Our question is this: which pressure brings the band gap of ScInW2O8 (P-3m1) to 2.42 eV, to within 0.06 eV? To find out, we run calculations with PBEsol in VASP. The available settings are 0, 2, 4, 6 and 8 GPa, and runs can only be done at these values.

At 0 GPa, the first calculation gives 3.11 eV. Here is what we know so far: the first run used the end of the range, and its value is too high. The remaining settings all lie on one side of it. Trying 2 GPa next, we get 2.70 eV. The linear estimate from the last two runs is about 3.4 GPa. The closest setting we can use is 4 GPa, which gives 2.39 eV. This falls within the tolerance, so the search is finished.